Our goal here is a mean nearest-neighbour distance of 1.5311 Å for C (diamond), within 0.0020 Å. We vary the strain along [110] under uniaxial stress and calculate each setting with LCBOP in LAMMPS. Here the calculations cover -2.4, -1.6, -0.8 and 0 % and no other settings.

We start at -2.4 % and get 1.5219 Å.

Right now we are too low. Here the physics helps: stretching a crystal usually moves its atoms apart. That points us to -0.8 %, which gives 1.5351 Å.

Fitting a straight line to the last two results, we land at roughly -1.28 %. The closest setting is -1.6 %, and there we get 1.5275 Å.

We end up stuck between -1.6 % and -0.8 %. They are neighbours, and 1.5311 Å lies between their results, yet neither is within the tolerance. -1.6 % comes closest with 1.5275 Å. A straight line between the two puts the target at roughly -1.22 %.